Among 11 crystals with the Heusler structure, I look for one with a Fermi velocity of 4.20 ×10⁵ m/s, within 0.20 ×10⁵ m/s, calculating one candidate at a time with revPBE in FLEUR MaX-R8.1. Before these calculations, PBEsol serves to relax the crystal structures. I start from the known mean atomic mass of the candidates, listed here.

```
candidate,mean atomic mass (u)
In2NiAg,99
TiNbMo2,83
LuInCu2,104
TiZn2Pd,71
MnCo2Sb,74
FeCo2Ge,62
BeOs2Si,104
LuTlCu2,127
LiLuCu2,77
NbWMo2,117
Al2RhOs,87
```

For crystals with the Heusler structure, earlier results show the mean atomic mass and the Fermi velocity mostly rising together. I use this to pick the next candidate.

The first candidate is TiNbMo2, with a Fermi velocity of 5.12 ×10⁵ m/s.

Too high, so I move to a lower mean atomic mass. MnCo2Sb has 74 u and comes out at 5.01 ×10⁵ m/s.

Since the result lies above the target, I pick TiZn2Pd, whose mean atomic mass is lower at 71 u. It gives 3.12 ×10⁵ m/s.

After three runs, the search ends without a match. The results so far and the rule behind the search point to a crystal with a mean atomic mass between 71 u and 74 u, but none of the untried candidates lies in that range. The closest value comes from MnCo2Sb, at 5.01 ×10⁵ m/s.